## Finding a target Debye temperature among crystals that contain cadmium

The question is which of 9 crystals that contain cadmium has a Debye temperature of 317.34 K, within 5.00 K. We calculate the Debye temperature one candidate at a time with PBEsol in GPAW. Each candidate's mean atomic mass is known beforehand and is listed here.

| candidate | structure | mean atomic mass (u) |
|---|---|---|
| CdCoF4 | Cmmm | 41.22 |
| ZnCdTe2 | P-4m2 | 108.25 |
| Cd4TeS3 | Pmm2 | 84.18 |
| Ga2CdGeAs4 | I-42m | 78.02 |
| ScCd | CsCl type | 78.68 |
| Cd3HgTe3S | Pm | 119.08 |
| Zn3CdSe4 | P3m1 | 78.05 |
| ZnCdHg2Te4 | I-42m | 136.17 |
| ZnCd2Te3 | P3m1 | 112.17 |

Earlier work on crystals that contain cadmium gives a useful rule of thumb: higher mean atomic mass, mostly lower Debye temperature. That is what steers the next pick. First up is Cd3HgTe3S, with a Debye temperature of 157.12 K. We fell short, so the next pick has a lower mean atomic mass. That is CdCoF4, with 41.22 u, giving 320.78 K. That matches the target of 317.34 K, and the search ends with this crystal.